# The pressure at which Al2CuIr (P4/mmm) reaches a desired lattice parameter c

We look for the pressure that brings the lattice parameter c of Al2CuIr (P4/mmm) to 5.91 Å, within 0.01 Å, using PBEsol calculations in VASP 6.6.1. Each candidate setting must come from this list: 0, 2, 4 and 8 GPa.

A first calculation at 0 GPa yields 5.98 Å. The current value is too high. It is known that pressure usually shortens the lattice parameters, so the search shifts to 4 GPa and finds 5.93 Å.

Still short of the target, we push on to 8 GPa, which returns 5.88 Å. The target of 5.91 Å falls in the gap between neighbouring settings 4 GPa and 8 GPa, and both results miss it by more than the tolerance. The search therefore settles on the nearer one, 4 GPa, with 5.93 Å, and notes that a straight line between the two results meets the target at about 5.6 GPa.